We calculate the maximum zone-centre phonon frequency without LO shift of 13 crystals of space group P-6m2 that contain sulfur one by one with rev-vdW-DF2 in VASP 6.6.1 until one lands within 6.00 cm⁻¹ of 265.29 cm⁻¹.

For each candidate, the volume per atom is known from earlier calculations and appears in the following table.

```
candidate	volume per atom (Å³)
Ga2SeS	23.4
MoSnSe2S2	21.4
In2SeS	28.4
VWS4	17.5
WMoS4	17.9
WMoTe2S2	21.3
WMo3S8	17.9
CrMoS4	17.0
Al2SeS	23.4
TaCrS4	17.7
WSO	14.6
WMoSe2S2	19.2
MoSnS4	20.0
```

The choice draws on earlier results for crystals of space group P-6m2 that contain sulfur: where the volume per atom is larger, the maximum zone-centre phonon frequency without LO shift is mostly lower.

1. Starting with WMoSe2S2, we obtain 416.91 cm⁻¹.
2. That is too high, so the next candidate has a larger volume per atom: Ga2SeS, at 23.4 Å³. It gives 336.25 cm⁻¹.
3. The linear estimate from the last two results points to a volume per atom near 27.1 Å³. We take In2SeS (28.4 Å³), the nearest of those left, and get 269.00 cm⁻¹.

That result matches the target within the tolerance, and this crystal is the one the search looks for.